# Finding a crystal with a given effective electron mass among crystals that contain zinc

There are 11 crystals that contain zinc to choose from. The aim is an effective electron mass of 0.261 mₑ, within 0.010 mₑ. Candidates are calculated one after the other with LDA in SIESTA 5.4.2. The table below gives the band gap of each candidate, taken from earlier calculations.

```
candidate       structure  band gap (eV)
ZnCd2HgS4              Pc           0.82
MgZnCd2S4              Pm           1.79
CdZnS2             P6_3mc           1.44
MgZnSi2O6              Cm           3.79
Mg2Zn4Ga3InO12         Pm           1.07
ZnBeS2              P-6m2           1.80
Zn2PI                P3m1           0.89
Zn3CdO4             P-43m           0.47
ZnCdSiO4             Imma           1.30
Na3LiZn2S4           Imm2           1.58
Hf2ZnGeO6              R3           2.31
```

Earlier results for crystals that contain zinc show a pattern. Those with a larger band gap mostly have a larger effective electron mass. This guides the choice of candidates.

First, MgZnCd2S4 is calculated. Its effective electron mass is 0.170 mₑ. The value is too low. A larger band gap is called for, so Hf2ZnGeO6 comes next (2.31 eV). The result is 0.695 mₑ. Drawing a straight line through the last two points, we expect the target at a band gap of roughly 1.88 eV. We take ZnBeS2 (1.80 eV), the nearest remaining. The result is 0.269 mₑ. The result matches the target of 0.261 mₑ. This crystal is the one sought.